I look for the share of Rh replaced by Fe that gives Rh (fcc) a density of states near the Fermi level of 1.29 states/eV per atom, within 0.01 states/eV per atom. Method: PBEsol, run in Quantum ESPRESSO 7.5. Runs are possible at 0, 3.7, 6.25 and 12.5 % only.

I begin with 3.7 % and get 1.34 states/eV per atom. The result is too high. With only one point I do not know which way to move, so I run 6.25 %: 1.29 states/eV per atom. This result is within the tolerance, so no further runs are needed.